At which biaxial strain in the (001) plane does SrO2 (Cmcm) have a density of 3.927 g/cm³? Tolerance 0.009 g/cm³. Runs use r2SCAN+D3(BJ) in the unnamed plane-wave code. The available settings are -1, 0, +1 and +2 %. Nothing in between can be run.

At 0 % the value is 3.869 g/cm³. The result is too low. From physics, stretching a crystal usually lowers its density. So the search goes to -1 %. It gives 3.932 g/cm³. That is within the tolerance. We stop here. For exactly 3.927 g/cm³, interpolation gives about -0.92 %.